The task is to find, among 10 crystals of space group P-6m2, one with an effective hole mass of 0.297 mₑ to within 0.060 mₑ. Candidates are calculated one by one with PBEsol in GPAW.

The band gap of each candidate is known from earlier calculations and is listed below.

```
candidate	band gap (eV)
Sc2BeP2Se	0.30
KZnSb	0.51
Ca2ZnO3	1.47
Sc2TiN2O2	0.38
Mg4As2Se	0.55
SrCaO2	3.06
LiScSe2	0.63
Na3I2Br	3.12
Na3Li3Sb2	0.98
La2ScAlO6	3.20
```

Earlier results for crystals of space group P-6m2 show that those with a larger band gap mostly have a larger effective hole mass. This guides the choice of candidate. For Na3I2Br, the first candidate, the effective hole mass comes out at 0.846 mₑ. The result exceeds the target. The next candidate is therefore Ca2ZnO3, whose band gap is smaller at 1.47 eV, and it yields 1.883 mₑ. Contrary to the rule of thumb, Ca2ZnO3 lies further from the target, which shows that the band gap is not all that counts. With the result above the target, Sc2BeP2Se follows, having a band gap of 0.30 eV, which is smaller. Its result is 0.311 mₑ. The result falls within the tolerance of the target, so this is the crystal being sought.